The goal is the share of Al replaced by In that brings the density of ScAl3O6 (Cm) to 4.205 g/cm³, within 0.200 g/cm³. We calculate with r2SCAN in VASP. A run is possible at 0, 33.3, 66.7 and 100 %, and at no setting in between or beyond.

A first run at 33.3 % returns 4.641 g/cm³.

The value lies above the target. A single run cannot tell the direction, so we try 0 % next and obtain 3.822 g/cm³. The search ends without a match. The target of 4.205 g/cm³ lies between the results for the neighbouring settings 0 % and 33.3 %, yet both miss the tolerance. Of the two, 0 % comes closest with 3.822 g/cm³. Linear interpolation puts the target at roughly 16 %.